**Pressure as a handle on the lattice parameter c of CdCl2 (R-3m)**

Here's a search for the pressure at which CdCl2 (R-3m) has a lattice parameter c of 16.9135 Å (tolerance 0.0700 Å). All runs are PBE+D3, done in GPAW. Runs are limited to 0, 1.5, 3 and 6 GPa, and no other settings are available.

I started at 6 GPa and got 16.0626 Å.

The value so far is too low. Since pressure usually shortens the lattice parameters, the next setting to try is 1.5 GPa, which gave 16.8692 Å. Good enough, as it's inside the tolerance, and the search ends there.